The task is to find a crystal with an effective hole mass of 1.11 mₑ, within 0.06 mₑ. There are 11 crystals of space group P3m1 to choose from. We calculate them one by one with GLLB-SC in GPAW. The crystal structures were relaxed beforehand with rev-vdW-DF2.

The minimum direct gap of every candidate is known from earlier calculations. Here they are.

```
candidate	minimum direct gap (eV)
GeBi3SbSe7	0.622
WMoTe2SeS	1.027
PtSn2SeS5	1.858
GeBiSb3Te7	0.435
W4Se7S	1.357
Mo2SeS3	1.553
SnBi2Sb2Te7	0.438
Ge2SbAsTe5	0.410
ZrSn2SeS5	1.938
Mo4Te7Se	0.802
WMoTeSe3	1.127
```

We choose the next candidate with a rule from earlier results. For crystals of space group P3m1, the effective hole mass is mostly larger when the minimum direct gap is larger. The search begins with GeBiSb3Te7, which gives 0.05 mₑ. This is too low. So we pick a crystal with a larger minimum direct gap: W4Se7S, with 1.357 eV. It gives 1.13 mₑ. This crystal meets the target of 1.11 mₑ. The search ends after two runs.